The biaxial strain in the (001) plane at which ZrHfGe2O8 (I-4) reaches a given band gap

Question: at which biaxial strain in the (001) plane does the band gap of ZrHfGe2O8 (I-4) reach 3.64 eV, within 0.02 eV? Calculations with PBE in GPAW answer it. Only the following settings are available: 0, +1, +2 and +3 %.

The first run is at 0 %. It gives 3.91 eV.

The first run used a setting at one end of the range. Its result was too high. Only settings on one side remain. The next run uses +2 % and gives 3.65 eV. The result is close enough to the target 3.64 eV. No further run is needed.